**Looking through crystals of space group P4_2/mnm for a given maximum zone-centre phonon frequency without LO shift**

Using PBEsol in Quantum ESPRESSO, we calculate the maximum zone-centre phonon frequency without LO shift of 11 crystals of space group P4_2/mnm one by one until a value of 961.67 cm⁻¹, within 30.00 cm⁻¹, is found.

The table below lists the bulk modulus of each candidate, as known from earlier calculations.

```json
[
  {"candidate": "Ge", "bulk modulus (GPa)": 56.66},
  {"candidate": "GaN", "bulk modulus (GPa)": 177.14},
  {"candidate": "MgAs2O6", "bulk modulus (GPa)": 191.75},
  {"candidate": "MgP2O6", "bulk modulus (GPa)": 237.38},
  {"candidate": "InP", "bulk modulus (GPa)": 61.54},
  {"candidate": "CdO", "bulk modulus (GPa)": 91.33},
  {"candidate": "BeO", "bulk modulus (GPa)": 206.02},
  {"candidate": "AlN", "bulk modulus (GPa)": 189.92},
  {"candidate": "SnO2", "bulk modulus (GPa)": 191.05},
  {"candidate": "MgS", "bulk modulus (GPa)": 52.11},
  {"candidate": "TiO2", "bulk modulus (GPa)": 226.59}
]
```

Among crystals of space group P4_2/mnm, a higher bulk modulus mostly goes with a higher maximum zone-centre phonon frequency without LO shift, as earlier results show. This tells us which candidates to try first.

For GaN, the first candidate, the calculation yields 731.05 cm⁻¹. This is too low, so the next candidate should have a higher bulk modulus. We take TiO2, with a bulk modulus of 226.59 GPa, and obtain 795.98 cm⁻¹. Since the value is too low, we choose MgP2O6, which has a higher bulk modulus of 237.38 GPa. The calculation yields 978.95 cm⁻¹. This is close enough to the target of 961.67 cm⁻¹, so this is the crystal we set out to find.